At what biaxial strain in the (001) plane does the volume per atom of Au9HgSn2 (C2) reach 19.80 Å³, to within 0.02 Å³? This question is addressed here by calculations with PBE in the unnamed code. The set of settings at which calculations were possible is limited to 0, +1, +2 and +3 %.

A first run is made at 0 %, giving 19.35 Å³. At this stage the result is too low. It is known that stretching a crystal usually gives it more volume, and the search therefore moves to +1 %. This setting gives 19.49 Å³. Drawing a straight line through the two most recent results suggests about +3.2 %. The run is therefore made at +3 %, the nearest available setting, and yields 19.79 Å³. The target is thus reached within the tolerance, and the search ends here.

The following table gathers the runs described in this section, listed in the order in which they were performed.

```
strain (%)	volume per atom (Å³)
0	19.35
1	19.49
3	19.79
```